Goal: find the biaxial strain in the (110) plane that brings the in-plane stress of Rh (fcc) to 12.1 GPa within 1.0 GPa, using PBEsol calculations in Quantum ESPRESSO. I can run the calculation at -2, -1, +1 and +2 % and at no other setting.

The first run, at -1 %, gives -6.5 GPa. Status: the value is too low. From physics, more stretching needs more tensile stress. I therefore ran +1 % next, which returned 6.0 GPa.

A straight line through the last two runs reaches the target at about +2.0 %. The nearest available setting is +2 %, which gives 11.5 GPa. The result is within tolerance of the target, so no further runs are needed. Total: three runs.

I list the runs here in the sequence in which I carried them out.

\begin{tabular}{lr}
\hline
strain (\%) & in-plane stress (GPa) \\
\hline
-1 & -6.5 \\
1 & 6.0 \\
2 & 11.5 \\
\hline
\end{tabular}